The aim is to find the share of Sn replaced by Ge that brings the volume per atom of Sn (I4_1/amd) to 21.727 Å³ within 0.300 Å³. We calculate this with MACE-MPA-0 in MACE. We compute this quantity only at 0, 25, 50 and 75 %.

At 50 %, the calculation yields 23.699 Å³. The value exceeds the target. Since one run does not reveal the direction, we calculate a second point at 0 % and obtain 28.435 Å³.

From a linear estimate, the target lies at about 71 %. The nearest setting we can use is 75 %, and it yields 21.572 Å³. The result meets the tolerance, and no further runs are needed.